Finding the biaxial strain in the (001) plane that gives Ba2TiSnO6 (P4/mmm) a target band gap

Target: a band gap of 1.446 eV ± 0.009 eV for Ba2TiSnO6 (P4/mmm). The setting varied is biaxial strain in the (001) plane, and each run is an LDA calculation in SIESTA 5.4.2. Structures were taken as relaxed with PBE prior to the calculations reported here. The available settings are limited to -1, -0.5, 0, +0.5 and +1 %.

The search begins at 0 %, which yields 1.367 eV. The result is under the target, but one run alone gives no direction. At +1 %, the value is 1.276 eV. From a linear estimate the target should lie at roughly -0.87 %. The run is made at -1 %, the closest available setting, and returns 1.452 eV. That lies close enough to 1.446 eV, and the search stops after three runs.